Biaxial strain in the (001) plane as a control on the volume per atom of Hf2N2O (C2/m)

We ask at which biaxial strain in the (001) plane the volume per atom of Hf2N2O (C2/m) reaches 11.89 Å³, within 0.03 Å³, and answer with r2SCAN calculations in VASP. Here the calculation accepts only a few settings, namely -2, -1, 0, +1 and +2 %.

We start with -2 % and obtain 11.43 Å³. The value so far is too low. Since stretching a crystal usually gives it more volume, we move to -1 %, which gives 11.58 Å³. A linear estimate from the last two runs points to about +1.1 %. We run at +1 %, the closest setting we have, and get 11.88 Å³. With this value inside the tolerance, the search is complete after three runs.